Which of these 9 crystals of space group P2/m that contain chlorine has a formation energy of -0.57 eV/atom, to within 0.06 eV/atom? We work through them one at a time with PBE in GPAW.

Each candidate's mean atomic mass is known in advance and given below.

| candidate | mean atomic mass (u) |
|---|---|
| ZrPtSb2Cl2 | 100.1 |
| Cs5RbCl6 | 80.2 |
| ZrPtAs2Cl2 | 84.5 |
| K6BrCl5 | 41.0 |
| GaCdS2Cl | 56.3 |
| ZnGaS2Cl | 46.9 |
| Na4MnNiCl8 | 34.9 |
| GaHgS2Cl | 74.0 |
| ZrPtP2Cl2 | 69.9 |

A useful guide for crystals of space group P2/m that contain chlorine: in earlier results, a higher mean atomic mass mostly came with a higher formation energy. We choose candidates with this in mind.

1. For Na4MnNiCl8, the first candidate, the formation energy is -1.42 eV/atom.
2. To bring the value up we choose a higher mean atomic mass: ZrPtP2Cl2 has 69.9 u and gives -0.49 eV/atom.
3. That is too high, so next we take a crystal with a lower mean atomic mass: GaCdS2Cl, whose mean atomic mass is 56.3 u. It gives -0.55 eV/atom.

That meets the target of -0.57 eV/atom within the tolerance, and the search stops here.